Of 13 crystals that contain lithium, one was sought with a Debye temperature of 515.00 K, within 20.00 K. The Debye temperature was calculated candidate by candidate, using PBE in Quantum ESPRESSO.

The table gives the known mean atomic mass of every candidate.

```
candidate             mean atomic mass (u)
Li4H3Cl (Pm-3m)                       8.28
Li4PbSe2I2 (P4/mmm)                  71.86
NaLi2C3N3O3 (Cm)                     13.58
Li8SeO3 (Pm-3m)                      15.21
K2LiAlF6 (Fm-3m)                     22.61
Li2HfN2 (P-3m1)                      44.08
LiIn2Ir (Heusler)                   107.20
LiHgO (P4/mmm)                       74.51
NaLi3H4 (Pm-3m)                       5.98
LiI (wurtzite)                       66.92
LiBr (rock salt)                     43.42
Li2Te (antifluorite)                 47.16
NaLiPtH4 (I-4m2)                     32.72
```

Among crystals that contain lithium, a higher mean atomic mass had mostly gone with a lower Debye temperature in earlier results. The search was steered by this. The first crystal calculated was LiBr, with a result of 259.67 K. Since the value was too low, the next candidate needed a lower mean atomic mass. NaLi3H4, at 5.98 u, was run and gave 854.19 K. A linear estimate gave a mean atomic mass of about 27.34 u for the target. Among the remaining crystals, K2LiAlF6 (22.61 u) came nearest. It gave 390.98 K. The last two results, joined by a straight line, placed the target near a mean atomic mass of 18.16 u. The nearest candidate left, Li8SeO3 at 15.21 u, was run next and gave 527.99 K. The value fell within the tolerance, so the search ended with this crystal.